## Finding the pressure that gives BaClF (P4/nmm) the wanted minimum direct gap

At which pressure does the minimum direct gap of BaClF (P4/nmm) reach 6.82 eV, within 0.01 eV? I answer this question with HSE06@PBE calculations in GPAW 26.7.0. The crystal structures used here had already been relaxed with r2SCAN. For this question, I am limited to 0, 1.5, 3 and 4.5 GPa.

A run at 0 GPa comes first, and it yields 6.87 eV. At the extreme setting I started from, the result was too high. With just one direction left open, 3 GPa is next, and it gives 6.78 eV. The linear estimate from the last two runs puts the target at about 1.7 GPa. The nearest setting I can use is 1.5 GPa, and there I get 6.82 eV. This result lies within the tolerance of the target value, so no further run is needed.